Task: find the thickness of a film with (10-10) faces that gave AlN (wurtzite) a band gap of 2.600 eV, to within 0.002 eV. The calculations were done with PBE in GPAW 26.7.0. Before these calculations, the crystal structures had been relaxed with PBEsol. Calculations were limited to the settings 5.4, 8.1, 10.8 and 13.5 Å.

The first run, at 10.8 Å, gave 2.702 eV. The value was too high. Since one run could not tell us the direction, we tried 13.5 Å next and obtained 2.757 eV. That step moved away from the target, so we turned to 8.1 Å, on the other side, and obtained 2.601 eV. The value was within the tolerance of the target, which ended the search.

All runs from this exercise are collected in the following table in the order in which they were made.

| thickness (Å) | band gap (eV) |
|---|---|
| 10.8 | 2.702 |
| 13.5 | 2.757 |
| 8.1 | 2.601 |